# Picking out one of the films that contain aluminium by its electron affinity

Goal: find, among 9 films that contain aluminium, a crystal with an electron affinity of 3.40 eV, within 0.07 eV. We run HSE06@PBE in GPAW on one candidate at a time. All structures had already been relaxed with r2SCAN before these calculations.

Let's start from what we have: the band gap of every candidate, known from earlier calculations.

```
candidate	crystal structure	film	band gap (eV)
GaAlSb2(010)	Pmc2_1	7.5 Å	1.32
Al2Ga2AsP3(010)	Cm	5.9 Å	1.16
TaAlO4(001)	P2/c	7.3 Å	4.86
AlAs(001)	Pa-3	3.5 Å	2.63
AlGa4As5(100)	Imm2	6.0 Å	0.88
AlGa2AsP2(11-20)	P3m1	5.9 Å	1.12
AlN(001)	rock salt	8.1 Å	4.43
Al2In3As3P2(010)	Cm	8.3 Å	1.91
Al2InSb3(11-20)	P3m1	8.9 Å	1.36
```

In films that contain aluminium, the trend from earlier results is that the electron affinity is mostly smaller where the band gap is larger. We'll let that guide the choice.

We begin with GaAlSb2(010) and get an electron affinity of 3.68 eV.

Since the result is above the target, we pick Al2In3As3P2(010) with its larger band gap of 1.91 eV. That gives 3.76 eV.

So Al2In3As3P2(010) took us further from the target, even though band gap said otherwise. Band gap is only a rough guide, and the search continues. Since the result is above the target, we pick AlAs(001) with its larger band gap of 2.63 eV. That gives 3.43 eV.

That's within the tolerance of the target, so we have found our crystal.